### Choosing the share of Na replaced by Li for a set volume per atom in NaH (rock salt)

The task is to find the share of Na replaced by Li at which NaH (rock salt) has a volume per atom of 8.2 Å³, within 0.3 Å³. The calculations use vdW-DF-cx in SIESTA. Results can be obtained at 0, 25, 50, 75 and 100 % only.

The search begins at 25 %, which gives 13.2 Å³. This is too high. One run does not show which way to go, so a second run follows at 75 %. It gives 10.0 Å³. The step helped but did not reach the target. A further step to 100 % gives 8.3 Å³. This matches the target of 8.2 Å³ within the tolerance. The search stops here.